Finding the pressure that gives TiVMoN3 (Imm2) a chosen density

What pressure gives TiVMoN3 (Imm2) a density of 7.33 g/cm³, within 0.01 g/cm³? LDA calculations in SIESTA provide the answer. The choice is limited to 0, 3, 6 and 9 GPa, since runs are possible only there.

The first run, at 3 GPa, gives 7.26 g/cm³. 6 GPa comes next and gives 7.32 g/cm³. It was chosen because the value so far is too low and pressure raises the density. That lies close enough to the target of 7.33 g/cm³, and the search stops here.